This search goes through 11 crystals of space group I-4 looking for a formation energy of -0.5411 eV/atom (tolerance 0.0700 eV/atom). Each candidate is calculated on its own, using PBEsol in ABINIT. The table below gives the volume per atom of each candidate, taken from earlier calculations.

```
candidate   volume per atom (Å³)
Al2CdS4                   22.151
AlPS4                     22.012
ZnIn2Te4                  32.704
K2BaGeO4                  19.969
SnSiO4                    17.843
Li2HgI4                   35.253
VAlS4                     22.346
TiSnSe4                   28.063
BaCaWMoO8                 14.631
SiPbS4                    25.622
GaInAg2Te4                31.573
```

Earlier results for crystals of space group I-4 show that those with a larger volume per atom mostly have a higher formation energy, which helps pick the next candidate. First candidate: GaInAg2Te4, with a formation energy of -0.2136 eV/atom. Too high, so we chose TiSnSe4, with a smaller volume per atom of 28.063 Å³. It gives -0.5259 eV/atom. So this crystal is the one the search was after. Done after two runs.